We want the pressure at which the volume per atom of NaHf2BiO6 (P4/mmm) comes to 12.17 Å³, give or take 0.06 Å³. Calculations with PET-OMAD-S in UPET 0.3.1 should tell us. For this study, runs are limited to 0, 5, 10 and 20 GPa, with nothing in between.

Our first run is at 0 GPa. It comes out at 13.43 Å³. So far the result is too high. We know that pressure lowers the volume per atom, so that points to 10 GPa as the next setting. It gives 12.73 Å³.

A linear estimate from the last two points puts the target near 18.0 GPa, so we run the closest setting, 20 GPa, and get 12.20 Å³. The search ends here after three runs: 20 GPa gives 12.20 Å³, within tolerance of the target of 12.17 Å³.